I looked for the biaxial strain in the plane normal to [001] at which GaSb (zinc blende) has a pressure of −2.6 GPa, allowing 0.2 GPa either way, and used r2SCAN in the unnamed plane-wave code for every run. The settings are limited to -3.1, -2.16, -0.38, -0.13, +2.49 and +4.88 %, so any run has to use one of them.

I began with a run at +2.49 % and got −1.4 GPa.
At this point the result was too high. It is known that stretching a crystal lowers the pressure in it, and that told me which side to search on. The next setting was +4.88 %, with a result of −2.5 GPa.
Since this lies within the tolerance, no further runs were needed. The search took two runs in total.